**BaTiO3 (P4mm): setting the minimum direct gap by biaxial strain in the (001) plane**

For BaTiO3 (P4mm), the minimum direct gap depends on biaxial strain in the (001) plane. Which value gives 4.03 eV, within 0.02 eV? GLLB-SC calculations in GPAW 26.7.0 decide. Each crystal structure was first relaxed with PBEsol, then used in these calculations. For this search, the available settings are -1.5, -0.75, 0, +0.75 and +1.5 %. Values in between cannot be calculated.

First try: +1.5 %. This gives 3.92 eV. At the end of the range, the first run gave a value that is too low. That leaves settings on one side only. Next is 0 %, which gives 4.08 eV.

A straight line through the last two runs reaches the target near +0.47 %. The closest available setting is +0.75 %. It gives 4.00 eV. The search ends without a match. Settings 0 % and +0.75 % are neighbours, and 4.03 eV falls between their results. Both miss the tolerance. Of the two, +0.75 % comes closest at 4.00 eV. Linear interpolation puts the target near +0.47 %.